Question: at which volume per atom does the pressure of RuSe (zinc blende) reach -4.4 GPa, within 0.5 GPa? We answer it with calculations using r2SCAN in the unnamed plane-wave code. The available settings are 19.993, 20.401, 20.809, 21.217 and 21.829 Å³. There are no runs at any other setting.

First run, at 21.829 Å³: -7.4 GPa.

Current value: too low. The physics says that a smaller volume means a higher pressure, so the next setting is 20.809 Å³, and it yields -2.4 GPa.

Draw a straight line through the last two points: it hits the target near 21.22 Å³. We take 21.217 Å³, the closest setting, and get -4.6 GPa.

Inside the tolerance. The search finishes after three runs.

Written out in one place, the runs above in the order they were made:

```
volume per atom (Å³)  pressure (GPa)
21.829                          -7.4
20.809                          -2.4
21.217                          -4.6
```